Take MoB (I4_1/amd). Which strain along [001] under uniaxial stress gives it a density of 8.729 g/cm³, to within 0.007 g/cm³? We'll find out by running PBEsol in the unnamed plane-wave code. Runs are possible at 0, +1, +2 and +3 %. That's the full list.

At +2 %, the result is 8.638 g/cm³. That's our starting point. So far the value is too low. We know that stretching a crystal usually lowers its density. So the next setting is 0 %. It gives 8.726 g/cm³. That is inside the tolerance. We end the search after two runs.